# A search over biaxial strain in the (0001) plane for a target volume per atom in ZrTa5C6 (P-3m1)

At which biaxial strain in the (0001) plane does ZrTa5C6 (P-3m1) reach a volume per atom of 11.35 Å³, within 0.02 Å³? We determine this by PBE calculations with VASP. Keep in mind that calculations are possible at -3, -2, -1 and 0 % and at no other settings.

At 0 %, the first calculation gives 11.49 Å³. Known from physics: stretching a crystal usually gives it more volume. With the current value too high, the search moves to -1 % and obtains 11.34 Å³. This lies within the tolerance around the target of 11.35 Å³, so the search ends after two runs.